Crystals that contain tin: identification of a crystal with a target mean nearest-neighbour distance

Which of 8 crystals that contain tin has a mean nearest-neighbour distance of 2.185 Å within 0.040 Å? Candidates are calculated one after the other with PET-OMat-S+D3(BJ) in UPET. For all candidates the mean atomic mass is available in advance:

| candidate | structure | mean atomic mass (u) |
|---|---|---|
| SiGeSn4C4 | I-4 | 62.36 |
| Sn4Se3S5 | Cm | 72.67 |
| SnI4 | P-43m | 125.26 |
| Cs4Sn3PbBr12 | Im-3m | 102.69 |
| SnBi2Sb2Te7 | P-3m1 | 139.45 |
| ZrSnSe2S2 | P3m1 | 72.00 |
| Cu2SnPbSe4 | I-4 | 96.11 |
| SnI4 | P2/c | 125.26 |

The selection uses a trend from earlier results for crystals that contain tin: where the mean atomic mass is higher, the mean nearest-neighbour distance is mostly larger.

SiGeSn4C4 is calculated first and gives 2.097 Å. The result falls short of the target. The next candidate has a higher mean atomic mass: Sn4Se3S5 (72.67 u), which gives 2.621 Å. From a straight line through the two most recent results, the target lies at a mean atomic mass of about 64.09 u. The next run is therefore ZrSnSe2S2 (mean atomic mass 72.00 u), giving 2.620 Å. The search terminates here, after three runs, with no crystal found. The current results, read against the search rule, indicate a mean atomic mass between 62.36 u and 72.00 u for the wanted crystal. No remaining candidate has a mean atomic mass within these limits. The closest computed value was 2.097 Å, for SiGeSn4C4.